At which biaxial strain in the (001) plane does the volume per atom of ZnTe (zinc blende) reach 28.4 Å³, within 0.1 Å³? We answer this with a series of PBE+D3(BJ) calculations in CP2K 2026.2. Only the settings -0.8, 0, +0.8 and +1.6 % were available for the calculations, and any answer must be drawn from them.

We begin at 0 %, which yields 28.6 Å³.

The value so far was too high. Because stretching a crystal usually gives it more volume, the next run used -0.8 %, which gave 28.4 Å³.

With 28.4 Å³ at -0.8 %, the target of 28.4 Å³ is met, and the search ends after two runs.